**Screening films with (100) faces by work function**

Among 13 films with (100) faces, one with a work function of 4.82 eV, within 0.04 eV, is wanted. The calculations are done with PBEsol in VASP 6.6.1, candidate by candidate.

The table below collects the mean nearest-neighbour distance of the candidates, taken from earlier calculations.

```
candidate,crystal structure,film,mean nearest-neighbour distance (Å)
Ru5Se2O8(100),–,"11 Å, Se at the surface",1.984
ZrSiSe(100),P4/nmm,12.6 Å,2.643
LaCu2Sn2(100),P4/nmm,4.5 Å,2.678
Cu3Ge(100),Pmmn,10.4 Å,2.563
PtIrGe2(100),Pmn2_1,5.5 Å,2.443
NiCu6(100),C2/m,12.4 Å,2.463
VCo2MoSi2(100),Pmn2_1,7.1 Å,2.309
ZrCoNiSi2(100),I-4m2,3.7 Å,2.244
Al6In(100),C2/m,14.2 Å,2.787
LiZrSiAs(100),P4/nmm,7.3 Å,2.514
CuSe2(100),Pnnm,9.9 Å,2.382
Fe3Co(100),Pmma,7.9 Å,2.392
PdPtSiGe(100),Pmn2_1,5.4 Å,2.405
```

Among films with (100) faces, earlier results suggest that the work function is mostly smaller when the mean nearest-neighbour distance is larger. The search makes use of this trend. For Fe3Co(100), the first candidate, the calculated work function is 4.95 eV. Since the result is above the target, we look for a larger mean nearest-neighbour distance. NiCu6(100), at 2.463 Å, gives 4.72 eV. The linear estimate from the last two results is a mean nearest-neighbour distance of about 2.432 Å. The closest remaining candidate is PtIrGe2(100), with 2.443 Å, and it yields 4.78 eV. Since this is close enough to 4.82 eV, we have found the crystal and stop here after three runs.